This section searches for the biaxial strain in the (110) plane at which KNaTa2O6 (P4/mmm) has a mean nearest-neighbour distance of 2.136 Å, within 0.003 Å. The runs use SevenNet-0 in SevenNet. At present, the runs are limited to -2.4, -1.2, 0, +1.2 and +2.4 %.

Starting at 0 % gives a value of 2.162 Å. It is known that stretching a crystal usually moves its atoms apart. With the current value too high, the next setting is -2.4 %, and it gives 2.131 Å. The runs at -2.4 % and 0 % enclose the target. At -1.2 %, between them, the result is 2.146 Å. Between -2.4 % and -1.2 %, two neighbouring settings, the results bracket 2.136 Å, but neither is within the tolerance. -2.4 % is the nearer of the pair and gives 2.131 Å. Drawing a straight line between the two results suggests that the target would be reached at about -2.0 %.